Take HfTi3Si2Ge2 (Pm). Which strain along [100] under uniaxial stress gives it a mean nearest-neighbour distance of 2.533 Å, to within 0.001 Å? We'll find out by running PBEsol in GPAW. The choices are -2, -1, 0, +1 and +2 %. Those are the only settings we can run.

We start at +2 %. That gives 2.547 Å. So far the value is too high. We know that stretching a crystal usually moves its atoms apart. So the next setting is 0 %. It gives 2.540 Å. The straight line through the last two results reaches the target near -2.0 %. So next is -2 %, the closest we have. That gives 2.525 Å. Put a straight line through those two points. The target sits at roughly -0.9 %. We run -1 %, the nearest setting, and get 2.533 Å. That is close enough to 2.533 Å. The search is done after four runs.